Which of these 8 crystals with the fluorite structure has a shear modulus of 64.57 GPa, within 2.00 GPa? We'll check them one by one, using SevenNet-l3i5 in SevenNet.

Each candidate has a known formation energy from earlier calculations. They are listed below.

```
candidate  formation energy (eV/atom)
CrH2                           0.0485
CoSi2                         -0.4944
ZrO2                          -3.2785
SnO2                          -1.3954
NiSi2                         -0.3610
HfO2                          -3.4705
TiO2                          -2.7567
TiF2                          -2.7789
```

For crystals with the fluorite structure, a higher formation energy mostly goes with a lower shear modulus. That is what earlier results show. So it guides our choice. The first run is HfO2, and it gives 111.08 GPa. Too high. So next we want a higher formation energy. That's SnO2, at -1.3954 eV/atom. It gives 43.34 GPa. Below target. Next is TiO2, whose formation energy is lower, at -2.7567 eV/atom. We get 64.26 GPa. So this is the crystal we were looking for.